The aim is a mean nearest-neighbour distance of 2.62 Å for TaNbAl12Mo2 (Pmmm), within 0.01 Å, and the biaxial strain in the (001) plane needed for it is determined by calculation (PET-OMat-S, UPET 0.3.1). The choice of setting is confined to -3, -1.5, 0, +1.5 and +3 %, as runs cannot be performed anywhere else.

A first run was made at 0 %, giving 2.70 Å.

The result so far is too high. Given that stretching a crystal usually moves its atoms apart, the appropriate next setting is −3 %, and the value obtained with it is 2.62 Å.

The value is accepted, since it falls within the tolerance of the target. The search ends after two runs.